Target density of Mg2PCl (R3m): determination of the biaxial strain in the (0001) plane

Target: a density of 1.91 g/cm³ for Mg2PCl (R3m), within 0.01 g/cm³, set by biaxial strain in the (0001) plane. Runs use MACE-MPA-0 in MACE. The choice of setting is restricted to -2.4, -1.2, 0, +1.2 and +2.4 %.

A first run at +2.4 % yields 1.82 g/cm³. Because stretching a crystal usually lowers its density, a value that is too low calls for a move to +1.2 %. That setting gives 1.85 g/cm³.

A straight line through the last two runs reaches the target at about −1.2 %. The nearest available setting, −1.2 %, gives 1.91 g/cm³. The result is within the tolerance, so the search stops here, after three runs.

The table lists every run above in the order in which it was made.

| strain (%) | density (g/cm³) |
|---|---|
| 2.4 | 1.82 |
| 1.2 | 1.85 |
| −1.2 | 1.91 |